The target is a uniaxial stress of −4.1 GPa (within 0.7 GPa) for BaTiO3 (R3m). Calculations with PET-MAD-S 1.6 in UPET 0.3.1 locate the required strain along [0001] under uniaxial stress. Runs are available at -3, -1.5, +1.5 and +3 % and at no intermediate values.

The first run, at +1.5 %, gives 3.3 GPa.

The value so far is too high. Since more stretching needs more tensile stress, the next run uses −3 % and gives −7.6 GPa.

Following a straight line through the latest pair of runs points to roughly −1.6 %. The calculation at −1.5 % returns −3.6 GPa.

Agreement with the target of −4.1 GPa is within the tolerance, which concludes the search after three runs.